**Search over biaxial strain in the (100) plane for a target strain normal to the plane in FeCoNi (I4mm)**

Task for FeCoNi (I4mm): tune the biaxial strain in the (100) plane until the strain normal to the plane hits 2.178 %, within 0.200 %. All runs use PBE in SIESTA. The only settings we can calculate are -2, -1, +1 and +2 %.

At +1 % the calculation returns -0.637 %. So far the value is too low, and a crystal that is stretched in a plane usually gets thinner across it. This points to -2 % as the next setting. It gives 2.040 %. The value is close enough to 2.178 %, so the search closes after two runs.